We have 9 films that contain tellurium to choose from. We want one with an ionisation energy of 5.4 eV, give or take 0.1 eV. Each candidate is calculated in turn with PBEsol in GPAW 26.7.0.

Earlier calculations give the mean nearest-neighbour distance of each candidate. Here they are.

```
candidate        crystal structure    film  mean nearest-neighbour distance (Å)
CrCdTeS(11-20)                P3m1   3.8 Å                                 2.53
InMo3Te3(0001)              P6_3/m   9.1 Å                                 2.74
KNaTe(001)                    Pnma  18.5 Å                                 3.18
SiTe2(110)                   I-42d  15.5 Å                                 2.48
CdPbTeSe(11-20)               P3m1   9.2 Å                                 2.70
ZnCd2Te3(100)                I-4m2   9.0 Å                                 2.68
SnPb2TeSe2(100)               Imm2   8.7 Å                                 2.84
In2TeS(110)                 Pmn2_1   7.8 Å                                 2.70
GaCuTe2(110)                 I-42d   6.4 Å                                 2.53
```

Earlier results give us a rule of thumb for films that contain tellurium. When the mean nearest-neighbour distance is larger, the ionisation energy is mostly lower. This guides which candidate we try. Our first calculation is for SnPb2TeSe2(100). It gives 4.5 eV. This is too low, so we go to a crystal with a smaller mean nearest-neighbour distance. That is CrCdTeS(11-20), with 2.53 Å. Its result is 4.3 eV. The rule of thumb fails for CrCdTeS(11-20). Its result is further from the target. Other things matter besides the mean nearest-neighbour distance. We go on. We are below the target. So we look for a smaller mean nearest-neighbour distance. SiTe2(110), at 2.48 Å, gives 5.4 eV. So the search ends here, after three runs. This is the crystal we wanted.